Finding the biaxial strain in the (0001) plane at which MgGeN2 (P3m1) reaches a target band gap

At what biaxial strain in the (0001) plane does MgGeN2 (P3m1) reach a band gap of 0.28 eV, within 0.01 eV? Calculations with PBE+D3(BJ) in VASP can answer that, as follows. The set of settings is fixed at -2.25, -1.5, -0.75 and 0 %, and runs outside that set are not possible.

The first run, at 0 %, gives 0.21 eV. The first run used a setting at one end of the range, and its value came out too low. That leaves only the settings on one side, so the next run uses -0.75 %. It gives 0.28 eV. That counts as a match for the target, and the search is finished after two runs.